For Al6PN5 (P3m1), the biaxial strain in the (0001) plane is sought at which the volume per atom equals 12.043 Å³ within a tolerance of 0.030 Å³. The volume per atom is calculated with r2SCAN using the unnamed plane-wave code. Calculations are available only at -2, -1, 0, +1 and +2 %.

The search begins at 0 %, where the result is 11.731 Å³. The value obtained so far is too low. Since stretching a crystal usually gives it more volume, the next setting is +2 %, which gives 12.048 Å³. This lies within the tolerance, and no further runs are required.